The question is which of 10 crystals that contain yttrium has a formation energy of -1.84 eV/atom, within 0.10 eV/atom. We calculate the formation energy one candidate at a time with r2SCAN in VASP.

Earlier calculations give the following mean nearest-neighbour distance for each candidate.

\begin{tabular}{lr}
\hline
candidate & mean nearest-neighbour distance (Å) \\
\hline
Y3CCl5 (P-62m) & 2.692 \\
YScGa2O6 (P-3m1) & 1.985 \\
LaYAl2O6 (R3) & 2.007 \\
YSc2AlN4 (Cmmm) & 2.206 \\
YAl2In2N5 (I-4m2) & 2.033 \\
Y2Mg3Ag5 (Amm2) & 2.750 \\
YAl2BiO6 (P-3m1) & 1.944 \\
YTlSe2 (I4/mcm) & 2.943 \\
La3YZr4O14 (R-3m) & 2.151 \\
NaLiY2S4 (P-1) & 2.661 \\
\hline
\end{tabular}

Earlier results for crystals that contain yttrium show that a larger mean nearest-neighbour distance mostly goes with a higher formation energy. We use that to guide the choice. Starting with YAl2BiO6, we get a formation energy of -2.85 eV/atom. That is too low, so we move to a crystal with a larger mean nearest-neighbour distance: La3YZr4O14, at 2.151 Å. It gives -3.86 eV/atom. That went the wrong way. La3YZr4O14 does not follow the rule of thumb, which tells us mean nearest-neighbour distance is not all that counts. On with the search. We fell short, so the next pick has a larger mean nearest-neighbour distance. That is Y2Mg3Ag5, with 2.750 Å, giving -0.08 eV/atom. The result is above target, so a smaller mean nearest-neighbour distance is called for. YSc2AlN4 has 2.206 Å and comes out at -1.84 eV/atom. This crystal fits the requirement, which wraps up the search after four runs.